This section finds, by PBEsol calculations in GPAW 26.7.0, the biaxial strain in the (11-20) plane at which the band gap of LiHF2 (R-3m) comes within 0.020 eV of 8.004 eV. Calculations are available only at 0, +1.5, +3 and +4.5 %.

An initial calculation at 0 % gives 8.121 eV. The value from the first run, taken at the outermost setting, was too high. This left one side of the range open, and +3 % was tried next, with the result 7.849 eV. By a linear estimate from the two latest runs, the target lies at about +1.3 %. The run is made at +1.5 %, the nearest possible setting, and gives 7.990 eV. This meets the target within the tolerance. No further runs were made.